## On the strain along [110] under uniaxial stress required for a given volume per atom of Ti3AlB (Pm-3m)

Which strain along [110] under uniaxial stress brings the volume per atom of Ti3AlB (Pm-3m) to 15.126 Å³, within 0.010 Å³? Calculations with SevenNet-0 in SevenNet can answer this. No settings other than -3.6, -2.4, -1.2 and 0 % can be used for the runs.

At 0 %, the calculation gives 15.269 Å³.
Because stretching a crystal usually gives it more volume, and the current value is too high, the appropriate next step is -1.2 %. The run there gives 15.192 Å³.
A straight line through the last two runs reaches the target at about -2.2 %. The nearest available setting is -2.4 %, which gave 15.119 Å³.
This lies within the tolerance, so the search ends here.